We seek the biaxial strain in the (001) plane that brings the band gap of TaNbO5 (P2_1/m) to 2.09 eV, within 0.01 eV, using PBEsol calculations in SIESTA 5.4.2. Structural relaxation was done separately, with PBE. Restriction: the setting is limited to -0.8, 0, +0.8 and +1.6 %.

The first run is at 0 % and gives 2.04 eV. The result falls short of the target. To find the direction, a second run is made at +0.8 %, giving 2.09 eV. This is within the tolerance, and the search ends.